For HfVPtSe6 (P3m1) we search for the biaxial strain in the (11-20) plane that gives a density of 7.76 g/cm³ within 0.02 g/cm³. Each run is a PBE+D3(BJ) calculation in GPAW. The setup allows runs at -2, -1, 0, +1 and +2 % and at nothing in between.

We start at +1 % and get 7.64 g/cm³. The current result is too low. It helps to recall that stretching a crystal usually lowers its density. Following that, we moved to 0 %, with a result of 7.75 g/cm³. The result lies within the tolerance, and we stop the search at this point.